At which strain along [010] under uniaxial stress does InCl (Cmcm) have a maximum zone-centre phonon frequency without LO shift of 126.39 cm⁻¹, within 0.60 cm⁻¹? To be answered by PBEsol calculations in VASP 6.6.1. Runs are available only at -2.4, -1.2, 0, +1.2 and +2.4 %.

Run 1, at 0 %: 131.86 cm⁻¹.

To see which way to go from a value that is too high, run at +2.4 %. It gives 126.18 cm⁻¹.

The result is close enough to 126.39 cm⁻¹. Search ends.

Interpolated setting for exactly 126.39 cm⁻¹: about +2.31 %.